We set out to find which of 11 sheets that contain iodine has an electron affinity of 4.278 eV, within 0.030 eV, calculating the electron affinity with LDA in CP2K for one candidate at a time. Earlier calculations have already given the mean nearest-neighbour distance for every candidate, and these values are collected in the following table.

| candidate | form | mean nearest-neighbour distance (Å) |
|---|---|---|
| TiPbI3Cl3 | single layer | 2.553 |
| CdI2 | 2 layers | 2.963 |
| YBiI6 | 2 layers | 2.986 |
| MnI2 | single layer | 2.840 |
| InI3 | single layer | 2.899 |
| GeSnPI | single layer | 2.599 |
| SbI3 | 2 layers | 3.002 |
| BiI3 | 3 layers | 3.060 |
| ZnHgI4 | single layer | 2.842 |
| Bi2PICl2 | 2 layers | 2.726 |
| BiSbI6 | single layer | 3.015 |

The selection was guided by the trend seen earlier for sheets that contain iodine, in which a larger mean nearest-neighbour distance mostly comes with a smaller electron affinity. The first candidate was YBiI6, whose electron affinity came out as 3.735 eV. As that fell short of the target, Bi2PICl2 followed, a crystal with a smaller mean nearest-neighbour distance (2.726 Å), and it gave 4.274 eV. With this result the sought crystal had been found, and no further candidates were examined.